# The volume per atom of SiGe (R-3m) as a function of strain along [11-20] under uniaxial stress, and where it meets the target

For SiGe (R-3m), we look for the strain along [11-20] under uniaxial stress that brings the volume per atom to 21.586 Å³, allowing a tolerance of 0.020 Å³. Each run is a calculation with PBEsol in GPAW 26.7.0. The calculations are limited to a fixed set of settings, namely 0, +1, +2 and +3 %, and no values in between are available.

We begin at 0 % and obtain 21.455 Å³.

The value so far is too low. Since stretching a crystal usually gives it more volume, the next setting should lie on the side this indicates, and so we take +1 %, which gives 21.577 Å³.

That lies within the tolerance of the target, so the search ends here.